This section shows how to search a set of 14 crystals that contain barium for a formation energy of −1.9395 eV/atom, within 0.1000 eV/atom. The formation energy of each candidate is calculated in turn with r2SCAN in VASP 6.6.1.

The following table gives the volume per atom for every candidate. These values were obtained in earlier calculations.

| candidate | volume per atom (Å³) |
|---|---|
| Ba2Ca2BiAsS (I4mm) | 34.456 |
| Ba2NbO4 (I4/mmm) | 16.093 |
| Ba2ScNbO6 (Fm-3m) | 14.011 |
| BaCaZr2O6 (Amm2) | 14.515 |
| BaSrGe6 (Fm-3m) | 23.481 |
| BaN2 (C2/c) | 18.420 |
| BaSrTiSnO6 (F-43m) | 13.089 |
| BaCaTi2O6 (P4/mmm) | 12.130 |
| BaSrCo2O6 (P4/mmm) | 11.496 |
| BaSrTiSnO6 (Pmmm) | 13.087 |
| BaZr2SnO6 (I-42m) | 14.368 |
| BaBr2 (fluorite) | 38.365 |
| BaHgAsF (P4/nmm) | 23.410 |
| Ba2Zr3SnO9 (P4/mmm) | 14.690 |

To choose among the candidates, we can draw on earlier results for crystals that contain barium. In these, crystals with a larger volume per atom mostly have a higher formation energy.

1. The first candidate is BaSrTiSnO6 (F-43m), with a calculated formation energy of −2.9812 eV/atom.
2. The result lies below the target. We therefore turn to BaHgAsF, which has a larger volume per atom of 23.410 Å³, and obtain −1.9222 eV/atom.

This crystal therefore meets the target of −1.9395 eV/atom, and the search is complete. It took two runs.